In this exercise we ask at which thickness of a hydrogen-capped film with (110) faces the electron affinity of SiC (zinc blende) reaches 2.830 eV, within 0.040 eV. We answer it with LDA calculations in GPAW. A relaxation with PBEsol provided the crystal structures for these calculations. For this exercise, a calculation can be done at 4.6, 7.7, 10.8 and 13.9 Å, but not in between or beyond these values.

Run one is at 7.7 Å and yields 3.302 eV. The value is above the target, but a single run does not show the direction. A second run at 10.8 Å gives 3.509 eV.

Since the last step took us further from the target, we go the other way to 4.6 Å. This gives 2.836 eV. This meets the target of 2.830 eV within the tolerance, which took three runs in all.